The search covers 9 crystals of space group Cmmm. Target: a Fermi velocity of 3.57 ×10⁵ m/s, tolerance 0.30 ×10⁵ m/s. Each candidate is calculated separately with LDA in the unnamed code. Known volumes per atom of the candidates, from earlier calculations, are as follows.

```json
[
  {"candidate": "ZrTiSi2", "volume per atom (Å³)": 15.48},
  {"candidate": "Fe2NiPt", "volume per atom (Å³)": 11.82},
  {"candidate": "Te", "volume per atom (Å³)": 30.78},
  {"candidate": "HfTiSi2", "volume per atom (Å³)": 15.20},
  {"candidate": "TaRe", "volume per atom (Å³)": 15.61},
  {"candidate": "AlAu", "volume per atom (Å³)": 16.14},
  {"candidate": "TaW", "volume per atom (Å³)": 16.14},
  {"candidate": "TiTaSi2", "volume per atom (Å³)": 14.56},
  {"candidate": "TiW", "volume per atom (Å³)": 15.22}
]
```

Earlier results for crystals of space group Cmmm show that a larger volume per atom mostly goes with a higher Fermi velocity. This guides the choice among crystals of space group Cmmm. The search starts with ZrTiSi2, which gives 4.12 ×10⁵ m/s. Since the value exceeds the target, TiTaSi2 is chosen next for its smaller volume per atom of 14.56 Å³. Result: 4.54 ×10⁵ m/s. Against the rule of thumb, TiTaSi2 moved the result away from the target. The volume per atom does not determine the outcome alone. The search goes on. Since the value exceeds the target, Fe2NiPt is chosen next for its smaller volume per atom of 11.82 Å³. Result: 3.77 ×10⁵ m/s. The target of 3.57 ×10⁵ m/s is met by this crystal, and the search stops here.